# Picking, from crystals that contain selenium, a crystal with a chosen mean nearest-neighbour distance

We are given 15 crystals that contain selenium and need one with a mean nearest-neighbour distance of 2.46 Å, to within 0.01 Å. Candidates are calculated one by one using PBE+D3(BJ) in GPAW 26.7.0. For every candidate, the mean atomic mass is known in advance:

| candidate | mean atomic mass (u) |
|---|---|
| BiSe (rock salt) | 144.0 |
| MoSe2 (CdI2 type) | 84.6 |
| ReWSe2S2 (P3m1) | 98.7 |
| NbTeSe (R3m) | 99.8 |
| Al5Ga3Te2Se3S3 (P3m1) | 58.3 |
| CdSe (P4/nmm) | 95.7 |
| BeCd2SeS2 (P3m1) | 62.8 |
| TaWTe2Se2 (P-6m2) | 129.7 |
| GeSn3SeS7 (P3m1) | 61.0 |
| NbWSe4 (C2/m) | 98.8 |
| Ga2In2SeS3 (P3m1) | 68.0 |
| AlInTeSe (Pm) | 87.1 |
| VWSe4 (P-6m2) | 91.8 |
| Zr2TeSeS2 (P3m1) | 75.5 |
| Zr2Se3S (Cm) | 75.2 |

For crystals that contain selenium, a higher mean atomic mass mostly goes with a larger mean nearest-neighbour distance, as earlier results show. We use this to choose.

1. Starting with CdSe, the calculation gives a mean nearest-neighbour distance of 2.73 Å.
2. To bring the value down, Al5Ga3Te2Se3S3 is calculated (mean atomic mass 58.3 u, lower): 2.46 Å.

Since this crystal meets the target, the search is complete after two runs.